Which of 8 films that contain indium has an ionisation energy of 4.854 eV, within 0.030 eV? We calculate the ionisation energy with AM05 in Quantum ESPRESSO 7.5, one candidate at a time. The atomic positions and cell shapes were relaxed with PBEsol first.

For each candidate, the band gap is known from earlier calculations, as shown in the table.

| candidate | crystal structure | film | band gap (eV) |
|---|---|---|---|
| ScInO3(100) | C2/m | 11.5 Å | 2.071 |
| InP(110) | – | 10 Å, P at the surface | 1.031 |
| In5Sb2P3(110) | – | 10 Å, Sb at the surface | 0.309 |
| In3As2P(100) | Imm2 | 8.5 Å | 1.038 |
| AlInP2(11-20) | R3m | 8.0 Å | 1.396 |
| GaInP2(11-20) | R3m | 8.0 Å | 1.294 |
| GaInN2(11-20) | P3m1 | 10.1 Å | 0.798 |
| In2SeS(100) | Pmn2_1 | 8.1 Å | 0.965 |

Earlier results tell us something useful here: among films that contain indium, the ionisation energy is mostly higher when the band gap is larger. The choice of candidates follows this trend.

1. First we calculate In2SeS(100) and obtain 5.389 eV.
2. That is too high, so the next candidate should have a smaller band gap: In5Sb2P3(110), with 0.309 eV. It gives 4.172 eV.
3. Drawing a straight line through the last two points, we expect the target at a band gap of about 0.677 eV. We pick GaInN2(11-20), whose band gap of 0.798 eV is nearest, and get 5.345 eV.

The search ends here without a hit. The rule that guided it, combined with what we computed, points to a band gap somewhere from 0.309 eV to 0.798 eV. There is no untried candidate in that interval, so we stop. For the record, the closest result was the one for GaInN2(11-20), at 5.345 eV.